We looked for the biaxial strain in the (001) plane at which NiPd2SiGe2 (P-4m2) has a density of 8.515 g/cm³, to within 0.010 g/cm³, using PBEsol in VASP. Runs were only possible at -3.6, -2.4, -1.2 and 0 %.

A first run was made at −2.4 % and gave 8.703 g/cm³.

Because stretching a crystal usually lowers its density and the last result was too high, the next setting followed directly: −1.2 %. Its run gave 8.614 g/cm³.

From a linear estimate through the last two runs, the target lay at about +0.1 %. We ran the nearest available setting, 0 %, and got 8.519 g/cm³.

This was close enough to 8.515 g/cm³, which ended the search after three runs.